The aim is to find, among 10 crystals of space group P-43m, a crystal whose minimum direct gap equals 1.8 eV to within 0.1 eV. Candidates are evaluated successively by PBE0 calculations with VASP. The crystal structures were relaxed beforehand with PBEsol. Known values of mean atomic mass for the candidates are given below.

| candidate | mean atomic mass (u) |
|---|---|
| Ti4PdPt3Si4 | 82.96 |
| TaCu3S4 | 62.48 |
| Ti4PdPt3Ge4 | 97.80 |
| Ti4PdPt3Sn4 | 113.16 |
| VCu3Se4 | 69.68 |
| Cu4BrN | 58.02 |
| Ga3InP4 | 55.99 |
| GaAl3N4 | 25.84 |
| Zn4GeBr4 | 72.64 |
| GaIn3P4 | 67.26 |

Earlier results for crystals of space group P-43m show that those with a higher mean atomic mass mostly have a smaller minimum direct gap. This tendency guides the choice of candidates.

The initial candidate, GaIn3P4, returns a minimum direct gap of 2.4 eV.

The value lies above the target. The next candidate, Ti4PdPt3Si4, has a higher mean atomic mass of 82.96 u and gives 2.3 eV.

The result being too high, the search proceeds to Ti4PdPt3Ge4, whose mean atomic mass of 97.80 u is higher. It returns 2.1 eV.

With the result too high, Ti4PdPt3Sn4 is selected for its higher mean atomic mass (113.16 u). Its calculated value is 1.8 eV.

With this result, the desired crystal has been found after four runs in total.